To determine the strain along [100] under uniaxial stress that gives Pt2Ir2Si3Ge (Pm) a density of 12.983 g/cm³ (within 0.007 g/cm³), I performed calculations with PBEsol in Quantum ESPRESSO 7.5. The available data are limited to the settings 0, +1, +2 and +3 %.

The run at 0 %, with which I began, gives 13.089 g/cm³. It is known that stretching a crystal usually lowers its density. With the current value too high, this points me towards +2 %, where the result is 12.985 g/cm³. The result falls within the tolerance, and two runs were enough to reach it.